### Which of the films that contain antimony has the wanted electron affinity

Goal: an electron affinity of 4.33 eV, within 0.02 eV. Candidates: 9 films that contain antimony. Method: HSE03 in VASP, one candidate per run. The crystal structures were relaxed beforehand with a different method, r2SCAN.

We already have the band gap of each candidate from earlier calculations. They are listed below.

```
candidate          crystal structure    film  band gap (eV)
GaIn2Sb3(010)                   Imm2  20.3 Å          0.649
Ga5Sb2As2P(11-20)                R3m   6.2 Å          0.633
BSb(110)                 zinc blende   9.2 Å          0.675
Ga3Sb2As(100)                  I-4m2   4.2 Å          1.279
Al2InSb3(010)                   Imm2  13.3 Å          1.030
GaIn2SbAs2(100)                 Imm2   6.5 Å          0.791
In5Sb3P2(100)                   Imm2   6.6 Å          0.767
InSb(11-20)                 wurtzite   4.6 Å          1.824
ZnSnSb2(110)                   I-42d   4.5 Å          0.883
```

For films that contain antimony, those with a larger band gap mostly have a smaller electron affinity. This guides the choice. InSb(11-20) is calculated first. Its electron affinity is 3.50 eV. The value is too low. A smaller band gap should help, so we try ZnSnSb2(110) (0.883 eV). It gives 4.20 eV. Linear estimate for the band gap: about 0.708 eV. Nearest remaining candidate: BSb(110), with 0.675 eV. Result: 4.34 eV. The result meets 4.33 eV. This is the crystal we sought, found after three runs.